## Finding the pressure at which InAs (zinc blende) reaches a chosen density

Using GPAW with LDA, several runs were made to find the pressure at which InAs (zinc blende) has a density of 6.05 g/cm³, allowing a difference of 0.02 g/cm³. Calculations can only be carried out at the following settings: 0, 1, 2, 3 and 4 GPa.

A first run is made at 1 GPa, and it gives 5.87 g/cm³. At this stage the value is too low. Since pressure raises the density, the search moved to 2 GPa, and the calculation there gave 5.96 g/cm³. Following a straight line through the last two points, the target should be reached at about 3.0 GPa. At 3 GPa, the closest setting available, the result is 6.04 g/cm³. The result is within the tolerance, so the search is complete after three runs.